### Matching a required band gap within crystals that contain lanthanum

Which of 12 crystals that contain lanthanum has a band gap of 3.178 eV, within 0.100 eV? We calculate the band gap one candidate at a time with revTPSS in VASP 6.6.1.

The table lists the mean nearest-neighbour distance for every candidate, taken from previous calculations.

| candidate | structure | mean nearest-neighbour distance (Å) |
|---|---|---|
| La2O3 | P-3m1 | 2.44 |
| La2Sb | I4/mmm | 3.30 |
| KLaHf2O6 | P4/mmm | 2.21 |
| LaAlSi | I4_1md | 2.71 |
| LaGa2 | P6/mmm | 2.75 |
| LaOs2Si2 | I4/mmm | 2.57 |
| KLaZr2O6 | P4/mmm | 2.23 |
| LaScO3 | cubic perovskite | 2.20 |
| LaScAl2O6 | I-42m | 1.98 |
| LaLuAl2O6 | P-3m1 | 1.94 |
| LaAlPb | I4_1md | 2.92 |
| KLaTi2O6 | P4/mmm | 2.11 |

Prior data on crystals that contain lanthanum link a larger mean nearest-neighbour distance with a smaller band gap in most cases. This relation directs the search.

For KLaHf2O6, the first candidate, the band gap comes out as 3.529 eV. The result exceeds the target. We turn to KLaZr2O6, whose mean nearest-neighbour distance is larger at 2.23 Å, and obtain 3.117 eV. With the target of 3.178 eV met, this crystal is the one sought, found after two runs.